## Formation energy of crystals of space group C2/m: search for a set value

Task: among 11 crystals of space group C2/m, find one with a formation energy of -0.407 eV/atom (tolerance 0.080 eV/atom). Method: PBEsol, in VASP, one candidate per run.

For each candidate, the mean nearest-neighbour distance is already available from earlier calculations:

```
candidate   mean nearest-neighbour distance (Å)
Li4CdGeO4                                  1.92
Hf8C3N3                                    2.22
Sc2AlIn3N6                                 2.18
ZrTi5N6                                    2.09
SrH2CClO3                                  1.43
Ta2As3                                     2.57
Nb3Mo5                                     2.72
ZrHf5N6                                    2.23
Mn2FeCo5                                   2.42
VWSi4                                      2.56
FeAu3                                      2.74
```

Among crystals of space group C2/m, a larger mean nearest-neighbour distance has mostly gone with a higher formation energy in earlier results. The choice of candidate follows this trend. Run 1, Nb3Mo5: -0.085 eV/atom. Since the last result is too high, the next candidate has a smaller mean nearest-neighbour distance: VWSi4, at 2.56 Å, giving -0.497 eV/atom. The linear estimate for the mean nearest-neighbour distance is about 2.59 Å, and of the remaining candidates Ta2As3 comes nearest, with 2.57 Å. It gives -0.388 eV/atom. This meets the target of -0.407 eV/atom, so the search ends with this crystal.